## Finding the biaxial strain in the (010) plane that gives Zr5HfN6 (C2/m) a set density

Which biaxial strain in the (010) plane gives Zr5HfN6 (C2/m) a density of 8.575 g/cm³, within 0.010 g/cm³? Each run is a PET-OMAD-S calculation in UPET. Only the settings -0.75, 0, +0.75 and +1.5 % are open for runs.

The first run, at +1.5 %, gives 8.336 g/cm³.

The last result is too low, and stretching a crystal usually lowers its density. The next run therefore uses 0 % and gives 8.494 g/cm³.

A straight line through the last two runs reaches the target at about −0.77 %. Nearest available setting: −0.75 %, giving 8.574 g/cm³.

This is within the tolerance, so the search ends.

Each run from the text above is listed below in the sequence in which it was done.

| strain (%) | density (g/cm³) |
|---|---|
| 1.5 | 8.336 |
| 0 | 8.494 |
| −0.75 | 8.574 |